Sought here is the share of Cu replaced by Co that gives Cu (fcc) a volume per atom of 11.735 Å³ within 0.060 Å³. The values come from MACE-MPA-0 in MACE 0.3.16. Sampling is restricted to 0, 25, 50, 75 and 100 %, with nothing in between.

A first calculation at 50 % returns 11.456 Å³. One point cannot show which way raises the value, so a second run is made at 75 %: 11.177 Å³.

Drawing a straight line through the last two points puts the target near 25 %, so 25 % comes next and gives 11.716 Å³. This falls within the tolerance, so the search for 11.735 Å³ ends with three runs.